## A crystal with a chosen Debye temperature among crystals that contain rhodium

For 11 crystals that contain rhodium I look for a Debye temperature of 363.53 K, allowing 7.00 K. The Debye temperature is calculated in MACE 0.3.16 with MACE-MPA-0, one candidate after another.

The mean atomic mass of each candidate is already known and is listed below.

| candidate | mean atomic mass (u) |
|---|---|
| Co2NiRh (P3m1) | 69.9 |
| Co2RhRu (P2/m) | 80.5 |
| Ta2AlRhO8 (Imm2) | 51.6 |
| Fe3Ni8Rh (C2/m) | 61.7 |
| TiAl2Rh (P4/mmm) | 51.2 |
| Al3CoRh (P3m1) | 48.6 |
| RhPb (P6/mmm) | 155.1 |
| Al6Co2RhRu3 (P2/m) | 57.2 |
| MnRh (CsCl type) | 78.9 |
| Co6NiRh (Pmm2) | 64.4 |
| NiRh2 (P-3m1) | 88.2 |

In earlier results for crystals that contain rhodium, crystals with a higher mean atomic mass mostly had a lower Debye temperature. I rely on this when picking the next candidate. I start with Al6Co2RhRu3 and obtain 566.92 K. Since the result lies above the target, I choose a candidate with a higher mean atomic mass. It is RhPb (155.1 u), and the result is 220.02 K. The result stays under the target, so the next candidate should have a lower mean atomic mass. For NiRh2, with 88.2 u, I get 463.94 K. After three runs, I have not found a suitable crystal. The results and the search rule place the mean atomic mass of the wanted crystal between 88.2 u and 155.1 u, and no candidate left untried lies in that interval. The nearest value I obtained was 463.94 K, for NiRh2.